Finding the share of Hf replaced by Nb that gives HfC (rock salt) a chosen density

This search looks for the share of Hf replaced by Nb that gives HfC (rock salt) a density of 10.7 g/cm³, to within 0.2 g/cm³. Each run is a PET-OMAD-S calculation in UPET 0.3.1. Runs can be made at 0, 25, 50, 75 and 100 % only.

The first run is made at 0 %. The result is 12.9 g/cm³. A result that is too high at an extreme setting leaves settings on one side only. The search therefore continued with 25 %. This run gave 11.8 g/cm³. By a linear estimate, the target lies at about 50 %. The run is made at 50 %, the nearest possible setting. It yields 10.6 g/cm³. This is close enough to the target. The search took three runs in all.

The table below lists all runs described above, in the order in which they were made.

| share replaced (%) | density (g/cm³) |
|---|---|
| 0 | 12.9 |
| 25 | 11.8 |
| 50 | 10.6 |